The task is to find the pressure at which the maximum zone-centre phonon frequency without LO shift of MgGeN2 (P3m1) reaches 869.3 cm⁻¹, within 2.0 cm⁻¹. Each run is a PBEsol calculation in GPAW. The workflow accepts 0, 2, 4, 6 and 8 GPa as settings and no others.

The initial run is made at 0 GPa and gives 832.2 cm⁻¹. Only settings on one side of the first run remain, since that run sat at the end of the range and fell below the target. Running 2 GPa gives 842.4 cm⁻¹. From the last two runs, a linear estimate places the target at about 7.3 GPa. At 8 GPa, the nearest setting available, the result is 868.1 cm⁻¹. The target of 869.3 cm⁻¹ is met within the tolerance after three runs.